To find which of 9 crystals that contain sulfur has a band gap of 1.457 eV within 0.080 eV, I calculated the candidates one by one using VASP 6.6.1 at the HSE06 level. Before these calculations, I relaxed the crystal structures with PBEsol.

The candidates and their known mean atomic masses are as follows.

| candidate | structure | mean atomic mass (u) |
|---|---|---|
| Mg5Cd3S8 | P222 | 45 |
| KSbS2 | C2/c | 56 |
| BeS | wurtzite | 21 |
| CuSbS2 | Pnma | 62 |
| MnZnS2 | Cm | 46 |
| ZnHgS2 | R3m | 83 |
| Na2FeSnS4 | I-42m | 44 |
| Hg2SeS | Cm | 128 |
| Cd5SeS4 | I-4m2 | 77 |

Among crystals that contain sulfur, a higher mean atomic mass has mostly gone with a smaller band gap in earlier results. This guided the choice of candidates.

A first calculation for KSbS2 gave 2.183 eV. This is too high, so I turned to a crystal with a higher mean atomic mass: Cd5SeS4, whose mean atomic mass is 77 u. It gave 1.999 eV. The value was too high. ZnHgS2 has a higher mean atomic mass (83 u) and gave 1.476 eV. With this result inside the tolerance, this crystal is the one sought, found after three runs.